Goal: a change in volume per atom of 5.432 %, within 0.200 %. Candidates: 11 indium-doped crystals that contain nitrogen. Method: r2SCAN in VASP 6.6.1, one candidate per run.

Earlier calculations provide the distance to the site's neighbours. The table shows it for each candidate.

\begin{tabular}{lrrr}
\hline
candidate & crystal structure & defect & mean distance to neighbours (Å) \\
\hline
GeSnN2 & Ima2 & In-doped, cell of 32 atoms & 2.3076 \\
TiMoN2 & P3m1 & In-doped, cell of 32 atoms & 2.3375 \\
Ba3LiN & P6\_3/mmc & In-doped, cell of 30 atoms & 4.1007 \\
Si5SnN8 & Pm & In-doped, cell of 28 atoms & 2.0640 \\
CuBC4N4 & P-43m & In-doped, cell of 40 atoms & 2.0686 \\
Si3Ge3N8 & R3 & In-doped, cell of 28 atoms & 2.0639 \\
Mg2PN3 & Cmc2\_1 & In-doped, cell of 48 atoms & 2.3224 \\
BN & zinc blende & In-doped, cell of 54 atoms & 1.9100 \\
AlN & wurtzite & In-doped, cell of 36 atoms & 2.1025 \\
MgGeN2 & Pna2\_1 & In-doped, cell of 32 atoms & 2.1094 \\
Ti2AlN & P6\_3/mmc & In-doped, cell of 32 atoms & 2.9333 \\
\hline
\end{tabular}

Earlier results for indium-doped crystals that contain nitrogen show that a larger distance to the site's neighbours mostly goes with a smaller change in volume per atom. We use this to choose.

1. Start with In-doped MgGeN2. The result is 2.778 %.
2. Below the target. The next candidate, In-doped BN, has a smaller distance to the site's neighbours of 1.9100 Å. It gives 5.306 %.

So this is the crystal we wanted. It meets 5.432 %.